### Locating the biaxial strain in the (001) plane at which CsFe2SiAs (I4mm) attains a given density of states near the Fermi level

Using VASP with PBEsol, we determine the biaxial strain in the (001) plane at which the density of states near the Fermi level of CsFe2SiAs (I4mm) comes to 0.840 states/eV per atom, allowing a tolerance of 0.007 states/eV per atom. Runs are limited to 0, +0.5, +1 and +1.5 %, and no intermediate settings are available.

The initial calculation at +1.5 % yields 0.975 states/eV per atom. A value that is too high at the outermost setting leaves only one direction for the search. The next run therefore used +0.5 %, and the value obtained was 0.889 states/eV per atom. A linear estimate from the last two results places the target near -0.07 %. We therefore run at 0 %, the closest available setting, and obtain 0.842 states/eV per atom. This agrees with the target of 0.840 states/eV per atom within the tolerance, and the search ends after three runs.